### Searching films that contain zinc for a target ionisation energy

We search among 13 films that contain zinc for one with an ionisation energy of 4.8 eV within 0.1 eV, computing one candidate at a time with r2SCAN in the unnamed code.

The following table gives the band gap of the candidates, as obtained in earlier calculations.

```
candidate            crystal structure                    film  band gap (eV)
ZnCd2Hg2S5(010)                     Cm                   4.1 Å           2.09
CaZnBiF(100)                    P4/nmm                   8.4 Å           0.36
Zn5Te4Se(11-20)                    R3m                   6.4 Å           2.00
Zn5TeSe2S2(100)                   Imm2                   8.0 Å           1.99
Mg2Zn4Te3S3(010)                    Cm                  18.5 Å           1.87
ZnS(10-10)                      P6_3mc                   4.4 Å           1.13
Zn7Al7P5S7N2(11-20)                  –  13 Å, N at the surface           2.22
Zn4CdTe4Se(100)                   Imm2                   6.4 Å           2.05
MgZnHgTe3(11-20)                  P3m1                   6.7 Å           1.86
Zn2SeS(11-20)                     P3m1                   9.9 Å           2.71
ZnCdO2(110)                     P4/mmm                   4.5 Å           0.43
Zn2Cd2SeS3(11-20)                  R3m                  10.0 Å           2.13
Zn4CdTeSe4(11-20)                  R3m                   8.2 Å           2.06
```

Earlier results indicate that, among films that contain zinc, the ionisation energy is mostly higher when the band gap is larger. We let this guide the search. Candidate one is Zn5Te4Se(11-20), which yields 5.5 eV. The result lies above the target. We move to a smaller band gap and choose ZnS(10-10) (1.13 eV), which yields 5.1 eV. From a linear estimate through the last two points, the target lies at a band gap of about 0.48 eV. ZnCdO2(110), at 0.43 eV, comes closest and returns 4.8 eV. That is within the tolerance, so the search has found its crystal.